**A target maximum zone-centre phonon frequency without LO shift among crystals of space group I4/mmm**

Let's search 11 crystals of space group I4/mmm for one whose maximum zone-centre phonon frequency without LO shift comes to 316.1 cm⁻¹, within 20.0 cm⁻¹, calculating one candidate at a time with PET-MAD-S 1.6 in UPET.

The table below lists the volume per atom of each candidate, known from earlier calculations.

| candidate | volume per atom (Å³) |
|---|---|
| Al2Mo | 15.1 |
| ThGeTe | 27.3 |
| HfTi2CN2 | 10.6 |
| Mg5Te4S | 24.8 |
| Hf5C2N3 | 12.0 |
| Nb8Au | 18.1 |
| Pb4CI4 | 32.0 |
| Y2InN3 | 14.1 |
| Zr3Ta2CN4 | 11.7 |
| Sc3AlN4 | 10.6 |
| Ti2NbCN2 | 10.2 |

We can lean on earlier results here. For crystals of space group I4/mmm, a larger volume per atom mostly comes with a lower maximum zone-centre phonon frequency without LO shift. The first candidate is Hf5C2N3, and it gives 557.2 cm⁻¹. The result exceeds the target, and the search turns to a larger volume per atom. The choice is ThGeTe, at 27.3 Å³, which yields 186.8 cm⁻¹. The result lies below the target. The next candidate therefore has a smaller volume per atom, namely Nb8Au at 18.1 Å³, and gives 220.3 cm⁻¹. This undershoots. The search turns to Y2InN3, whose volume per atom is smaller at 14.1 Å³. The result is 568.5 cm⁻¹. Drawing a straight line through these two points, the target falls near a volume per atom of 17.0 Å³. Closest among the remaining crystals is Al2Mo (15.1 Å³), which gives 327.4 cm⁻¹. Here we have it: this crystal is the one we wanted.